The aim is to find the share of Pd replaced by Au at which PdPt4 (R-3m) has a density of 20.0 g/cm³, within 0.1 g/cm³. Each run is a SevenNet-l3i5 calculation in SevenNet. Calculations are limited to 0, 33.3, 66.7 and 100 %.

The first run, at 66.7 %, gives 19.7 g/cm³. Since one run cannot show the direction, and the value is below the target, the next run is at 100 %. It yields 20.0 g/cm³. This matches the target within tolerance. Two runs in total.